### Tuning the lattice parameter b of BaSrZr2O6 (Imm2) by pressure

We searched for the pressure that brings the lattice parameter b of BaSrZr2O6 (Imm2) to 8.194 Å within 0.010 Å, calculating each setting with r2SCAN+rVV10 in VASP. The available runs are restricted to 0, 4, 8 and 16 GPa, and intermediate settings were not computed.

Starting at 16 GPa, we obtain 8.014 Å.

So far the result is too low. Because pressure usually shortens the lattice parameters, the search continued with 8 GPa and obtained 8.129 Å.

A straight line through the last two runs reaches the target at about 3.5 GPa. The nearest available setting is 4 GPa, which gives 8.194 Å.

This meets the target: at 4 GPa the value is 8.194 Å, after three runs in total.